Calculations in VASP with optB86b-vdW give the band gap of one candidate at a time. The search covers 10 crystals of space group R3m. The target is 2.1 eV, within 0.1 eV. The structures were relaxed beforehand with PBE+D3(BJ), a different method. For every candidate, the mean atomic mass is known in advance:

| candidate | mean atomic mass (u) |
|---|---|
| GePbAs2 | 107.42 |
| RbNaCl2O8 | 25.61 |
| GaAuTeS | 106.59 |
| RbNaI2O8 | 40.85 |
| YBiSe2S | 97.58 |
| InSbTe2Se | 114.15 |
| BiSbTeSe2 | 123.26 |
| AlAuTeS | 95.90 |
| ScAuTeS | 100.40 |
| MoSeS | 68.99 |

The choice is guided by earlier results. In crystals of space group R3m, a higher mean atomic mass mostly comes with a smaller band gap.

First up: GaAuTeS, with a band gap of 0.0 eV.

This falls short. A lower mean atomic mass should help, so MoSeS is tried. Its mean atomic mass is 68.99 u, its result 0.7 eV.

Below target, so the search turns to a lower mean atomic mass. RbNaI2O8 has 40.85 u and gives 2.3 eV.

Summary of the search: three runs in total, and no crystal found. Judging by the results and the guiding rule, the wanted mean atomic mass lies between 40.85 u and 68.99 u. No untried candidate has a value in this interval. Nearest was RbNaI2O8, with 2.3 eV.